Which share of P replaced by As gives Au2P3 (C2/m) a distance to the site's neighbours of 2.352 Å, within 0.002 Å? This is determined with PET-MAD-S 1.6+D3(BJ) in UPET. The available settings are limited to 0, 5.56, 8.33 and 16.67 %.

The first run, at 0 %, gives 2.216 Å. Run one, at the limit of the range, gave too low a value, which leaves the settings on one side. Of these, 8.33 % is next and yields 2.353 Å. This meets the target within the tolerance. The search ends after two runs.